## Adjustment of the share of Pt replaced by Cu to reach a chosen density for Cd2Pt (antifluorite)

For Cd2Pt (antifluorite), we look for the share of Pt replaced by Cu giving a density of 9.801 g/cm³, accepting results within 0.100 g/cm³. The calculations use HSE06 in the unnamed plane-wave code. Runs are possible at 0, 25, 50, 75 and 100 % and at no other setting.

We start at 100 %, which gives 7.689 g/cm³.

With the first run at the limit of the range giving too low a value, the remaining settings all lie on one side of it. Of these, 50 % is taken next. The result is 9.146 g/cm³.

A straight line through the last two runs reaches the target at about 28 %. The nearest available setting is 25 %, which gives 9.860 g/cm³.

This lies within the tolerance, so the search ends.

The following table records each of the runs in turn, from first to last.

| share replaced (%) | density (g/cm³) |
|---|---|
| 100 | 7.689 |
| 50 | 9.146 |
| 25 | 9.860 |